Matching a wanted ionisation energy within films with (110) faces

Here 9 films with (110) faces are checked one at a time for an ionisation energy of 7.815 eV, to within 0.080 eV, using PBEsol in the unnamed code.

Earlier calculations give the band gap for each candidate:

```
candidate        crystal structure                     film  band gap (eV)
HfO2(110)                   Pca2_1                    3.6 Å          4.185
HfSiO4(110)               I4_1/amd                    7.0 Å          4.281
SnPbO3(110)                   Cmcm                    9.3 Å          1.617
AlGaInSb2P(110)             C222_1                   11.5 Å          0.720
SiGe(110)              zinc blende         11.8 Å, H-capped          0.879
MgZnTe2(110)                     –  11 Å, Te at the surface          2.056
AlN(110)               zinc blende                   15.5 Å          2.771
MgSe(110)                rock salt                    9.7 Å          0.770
GaAlSb2(110)                 I-42d                    8.7 Å          0.590
```

Among films with (110) faces, a larger band gap has mostly gone with a higher ionisation energy in earlier results. That guides the choice here.

The first candidate is SnPbO3(110). Its ionisation energy comes out at 5.499 eV. That is too low, so next is a crystal with a larger band gap. This is HfSiO4(110), at 4.281 eV, and it gives 7.869 eV. This crystal meets the target, and we stop.